The task: among 11 films with (111) faces, find one whose ionisation energy is 4.64 eV, within 0.10 eV. We run PBE in GPAW 26.7.0 for one crystal at a time. From earlier calculations, each candidate has a known mean nearest-neighbour distance. The table collects them.

| candidate | crystal structure | film | mean nearest-neighbour distance (Å) |
|---|---|---|---|
| Na2Li4Te3(111) | – | 11 Å, Na at the surface | 2.85 |
| Si3Cl(111) | – | 10 Å, H-capped, Cl at the surface | 2.22 |
| Cs2SnI6(111) | Fm-3m | 13.9 Å | 3.18 |
| Li4In2Te3(111) | – | 11 Å, In at the surface | 2.92 |
| Ca2Mg4Sn3(111) | – | 12 Å, Ca at the surface | 2.97 |
| Li2S(111) | antifluorite | 9.9 Å | 2.45 |
| Rb2TeCl6(111) | Fm-3m | 6.1 Å | 2.76 |
| K2Te(111) | antifluorite | 19.0 Å | 3.54 |
| Mg2Sn(111) | – | 12 Å, Mg at the surface | 2.89 |
| Sr3Cl2F4(111) | – | 10 Å, Cl at the surface | 2.61 |
| Mg2Ge(111) | antifluorite | 3.7 Å | 2.74 |

Earlier results for films with (111) faces link the two properties the opposite way: a larger mean nearest-neighbour distance mostly comes with a lower ionisation energy. This holds for films with (111) faces, and we use it to guide the choice.

1. We start with Si3Cl(111). The result is 5.77 eV.
2. The result is too high. We move to a larger mean nearest-neighbour distance and take Li2S(111) (2.45 Å). It gives 4.67 eV.

That is close enough to 4.64 eV. This crystal is the one we wanted.